**Finding the biaxial strain in the (001) plane that gives Zn4Cd2Te3S3 (Cm) the wanted mean nearest-neighbour distance**

At what biaxial strain in the (001) plane does the mean nearest-neighbour distance of Zn4Cd2Te3S3 (Cm) come to 2.481 Å, within 0.001 Å? This is settled by calculations with LAMMPS using Stillinger-Weber. In practice this question can only be addressed at 0, +1, +2 and +3 %, since these are the only settings at which runs are possible.

The first run, at 0 %, gives 2.474 Å. The result so far was too low, and since stretching a crystal usually moves its atoms apart, the next run used +2 %, which gave 2.488 Å. A linear estimate based on the two latest runs gives roughly +1.0 %, and the calculation at the closest available setting, +1 %, returns 2.481 Å. This value is within the tolerance of the target, so no further runs were needed, and the search was complete after three runs.